**The strain along [001] under uniaxial stress that gives Al2GaP3 (Cm) a chosen volume per atom**

For Al2GaP3 (Cm), the volume per atom depends on strain along [001] under uniaxial stress. The aim is a value of 21.06 Å³, within 0.03 Å³. The calculations are done with PBE in VASP 6.6.1. The settings at which a calculation may be performed are restricted to 0, +1.5, +3 and +4.5 %.

Start at +4.5 %. The result is 21.49 Å³. So far the result was too high. It is known that stretching a crystal usually gives it more volume. That pointed to +1.5 % as the next setting. The run gave 21.07 Å³. The target is 21.06 Å³, and this is within the tolerance. We stop here.